Al4AsP3 (R3m), lattice parameter a. Want 3.9608 Å, within 0.0040 Å. Will scan share of As replaced by Sb. r2SCAN calculations in VASP 6.6.1. The available settings are 0, 33.3, 66.7 and 100 %. Nothing in between can be run.

First calculation at 33.3 % gives 3.9329 Å. Too low. Probe at 0 % to find the direction. It gives 3.9048 Å. By a straight line through the last two points, the target lies at about 66 %. The run at 66.7 %, the closest setting available, gives 3.9606 Å. This meets the target of 3.9608 Å. Done after three runs.